At which share of Cd replaced by Hg does the lattice parameter b of CdCN2 (R-3m) reach 3.639 Å, within 0.006 Å? This was determined with PBEsol calculations in GPAW 26.7.0. Only the settings 0, 33.3, 66.7 and 100 % were accessible in the calculations.

A value of 3.518 Å is obtained in the first run, at 0 %. At the outermost setting the value already fell short of the target, which leaves settings on one side only. Of these, 33.3 % is run next, with a result of 3.558 Å. Moving in the same direction but further, to 66.7 %, yields 3.600 Å. A linear estimate from the last two points puts the target near 98 %, so the next run is at 100 %, the closest available setting. It yields 3.643 Å. Since this is within the tolerance, no further runs are needed, and the search is complete after four runs.